At which biaxial strain in the (11-20) plane does the density of InAs (wurtzite) reach 5.76 g/cm³, within 0.01 g/cm³? Calculations with GFN1-xTB in tblite 0.8.0 answer this. Sampling is restricted to -2.4, -1.2, 0, +1.2 and +2.4 %, with nothing in between.

First run: 0 %, giving 5.60 g/cm³. It is known that stretching a crystal usually lowers its density. With the current value too low, that points to -1.2 %, and the run there gives 5.66 g/cm³. A straight line through the last two runs reaches the target at about -3.2 %. The nearest available setting, -2.4 %, gives 5.76 g/cm³. This falls within the tolerance, so the search for 5.76 g/cm³ ends with three runs.